Among 14 crystals of space group Cmmm that contain gallium, the question is which has a shear modulus of 37 GPa, within 2 GPa. To answer it, candidates are calculated in turn with PET-OMat-S in UPET 0.3.1. Earlier calculations give the volume per atom for every candidate, as listed below.

```
candidate   volume per atom (Å³)
Y2AlGaNi8                   14.1
HfMnGa2                     16.4
Al2GaCo2Pt                  12.9
Ta3BeGa                     15.5
Y2AlGaCo8                   14.3
GdGa2Fe                     19.2
Sc4AlGaN6                   10.9
TaNbGa6                     16.1
NbGaO4                      11.4
Al3Ga                       16.9
Ti2AlGa                     16.0
GdGa2Ni                     18.6
Al2GaPtRu2                  13.9
Zr2GaInN4                   12.2
```

To choose among the candidates, we use what earlier results for crystals of space group Cmmm that contain gallium show: a larger volume per atom mostly comes with a lower shear modulus. First calculated is GdGa2Ni, and the result is 46 GPa. That is too high, so the next candidate has a larger volume per atom: GdGa2Fe, with 19.2 Å³. It gives 38 GPa. That is within the tolerance of the target, and this crystal is the one we wanted.